## Locating the wanted volume per atom among crystals of space group Immm

Goal: a volume per atom of 12.51 Å³, within 0.50 Å³, among 10 crystals of space group Immm. One candidate per run, calculated with PBE in SIESTA.

The following table gives the mean atomic mass of every candidate, known in advance.

```
candidate  mean atomic mass (u)
Rb2PtS2                    86.0
In3As2N                    84.7
ScAl6Cu6                   45.2
VPt2                      147.0
In3P2N                     70.1
TaNbV2O8                   42.0
Pt2Rh                     164.4
LuAl6Cu6                   55.2
In3Sb2N                   100.3
Si2GeSnO8                  31.3
```

The choice is guided by earlier results for crystals of space group Immm: a higher mean atomic mass there mostly comes with a larger volume per atom. The first candidate is In3As2N, with a volume per atom of 20.62 Å³. Since the value is too high, the next candidate is Si2GeSnO8, whose mean atomic mass is lower (31.3 u). Result: 9.70 Å³. A straight line through the last two results puts the target at a mean atomic mass of about 45.0 u. Of the remaining candidates, ScAl6Cu6 comes nearest (45.2 u) and gives 14.35 Å³. From a straight line through the last two runs, the target lies near a mean atomic mass of 39.7 u. TaNbV2O8 (42.0 u) is nearest among the rest and gives 11.20 Å³. After four runs, the search stops with no crystal found. The results and the guiding rule place the required mean atomic mass between 42.0 u and 45.2 u. None of the remaining candidates lies there, and the nearest value obtained is 11.20 Å³, for TaNbV2O8.